At which pressure does the Fermi velocity of MnCrSe2 (P-3m1) reach 2.931 ×10⁵ m/s, within 0.030 ×10⁵ m/s? We answer this with PBE calculations in VASP. The setting must come from the list 0, 2.5, 5 and 10 GPa, as these are the only values at which a run is possible.

A first calculation at 0 GPa returns 3.454 ×10⁵ m/s.

An extreme setting starts the search, and its result exceeds the target. This leaves candidates on one side only. Among them, 2.5 GPa comes next and gives 3.161 ×10⁵ m/s.

From a linear estimate through the last two points, the target lies at about 4.5 GPa. At 5 GPa, the closest available setting, the calculation gives 2.922 ×10⁵ m/s.

This lies within the tolerance, and the search ends after three runs.